### Finding the shear strain between [100] and [001] that gives Mn2FePd3 (Cmmm) a chosen mean nearest-neighbour distance

We seek the shear strain between [100] and [001] at which Mn2FePd3 (Cmmm) has a mean nearest-neighbour distance of 2.576 Å, to within 0.003 Å. The answer comes from LDA calculations run in GPAW 26.7.0. The accessible settings are limited to 0, +1.8, +3.6 and +5.4 %.

Starting at 0 %, the calculation returns 2.614 Å.

The first run used an extreme setting, and its value was too high. Only settings on one side therefore remain. The next run uses +3.6 %. It gives 2.578 Å.

With this value the target is reached within the tolerance. The search is complete.